### Finding the biaxial strain in the (0001) plane that gives AlIn3O6 (R3) the wanted strain normal to the plane

At which biaxial strain in the (0001) plane does the strain normal to the plane of AlIn3O6 (R3) come to 0.665 %, within 0.100 %? We answer this with PBE calculations in GPAW. Calculations are only available at the following settings: -1.6, -0.8, +0.8 and +1.6 %.

At -1.6 %, the first run gives 1.419 %.

With the value too high at this point, the physics helps: a crystal that is stretched in a plane usually gets thinner across it. Following that, the next setting is -0.8 %, which gave 0.699 %.

This meets the target of 0.665 % within the tolerance, so no further runs are needed.